**Picking a crystal from crystals that contain titanium by its elastic constant C11**

Among 12 crystals that contain titanium, I wanted one with an elastic constant C11 of 471.0 GPa, to within 10.0 GPa. The elastic constant C11 was calculated with PET-OMAD-S in UPET for one candidate at a time.

The formation energy of each candidate is already known from earlier calculations, and I list it in the table below.

| candidate | formation energy (eV/atom) |
|---|---|
| Hf2TiCN2 (P3m1) | -1.660 |
| BaTiAg2Sb4 (P4mm) | -0.345 |
| HfTi3Ge2 (I4mm) | -0.699 |
| Ti3Si5C8 (P-4) | -0.084 |
| Hf2TiC2N (P-3m1) | -1.344 |
| Hf2TiN3 (I4/mmm) | -1.933 |
| Ti2VCN2 (I4mm) | -1.403 |
| Hf3TiH8 (I4/mmm) | -0.579 |
| Hf2TiC3 (P-3m1) | -0.949 |
| HfTiVN3 (P-3m1) | -1.655 |
| Ti2VCN2 (P-3m1) | -1.387 |
| Ti2AlCu (P4/mmm) | -0.239 |

Earlier results for crystals that contain titanium show that those with a higher formation energy mostly have a lower elastic constant C11. I used this to guide the choice.

First candidate: Ti2VCN2 (I4mm), with 490.2 GPa.

Above the target, so I went to a higher formation energy. Hf2TiC2N (-1.344 eV/atom) gives 466.2 GPa.

That matches the target of 471.0 GPa within the tolerance, so this crystal is the one, found after two runs.